**Searching films with (010) faces that contain oxygen for a crystal with a given ionisation energy**

This report follows a search among 14 films with (010) faces that contain oxygen. The target is an ionisation energy of 5.7 eV within 0.2 eV, and we calculate each candidate with PBE in VASP 6.6.1.

The table shows the mean nearest-neighbour distance of every candidate, taken from earlier calculations.

```
candidate,crystal structure,film,mean nearest-neighbour distance (Å)
Na2PtO2(010),Immm,9.3 Å,2.148
Ta2O5(010),Pmmn,6.6 Å,1.939
ZrHfO4(010),Pc,5.1 Å,2.010
Sr2CuO3(010),Immm,8.0 Å,2.117
SiGeO4(010),P2_1/c,8.7 Å,1.777
TaNbO5(010),P2_1/m,9.6 Å,1.883
In2O3(010),Pbcn,8.4 Å,2.130
GeO2(010),Pbcn,13.5 Å,1.864
Li2TaNbO6(010),Amm2,6.6 Å,1.878
Ba2TaBiO6(010),C2/m,12.2 Å,2.143
SrCO3(010),Pnma,10.3 Å,1.536
NaNO2(010),Imm2,8.2 Å,1.561
La4S5O(010),Cm,4.3 Å,2.574
ZrTiO4(010),P2_12_12,5.1 Å,1.875
```

The choice follows a trend from earlier results for films with (010) faces that contain oxygen: where the mean nearest-neighbour distance is larger, the ionisation energy is mostly lower.

First we calculate SrCO3(010) and obtain 6.0 eV.

The result is too high, so we move to a crystal with a larger mean nearest-neighbour distance: NaNO2(010), with 1.561 Å. It gives 6.2 eV.

For NaNO2(010), the value moves the wrong way despite its mean nearest-neighbour distance. So mean nearest-neighbour distance is not the only factor, and the search continues. To bring the value down, we take SiGeO4(010), a crystal with a larger mean nearest-neighbour distance of 1.777 Å. The result is 8.4 eV.

Against the rule of thumb, SiGeO4(010) takes us further from the target. The mean nearest-neighbour distance is clearly not all that counts, and we go on. We are above the target and move to a larger mean nearest-neighbour distance: Na2PtO2(010), at 2.148 Å, yields 2.8 eV.

By linear estimate from the last two results, the target lies near a mean nearest-neighbour distance of 1.956 Å. The closest remaining candidate, Ta2O5(010) at 1.939 Å, gives 5.6 eV.

This crystal meets the criterion, and the search closes.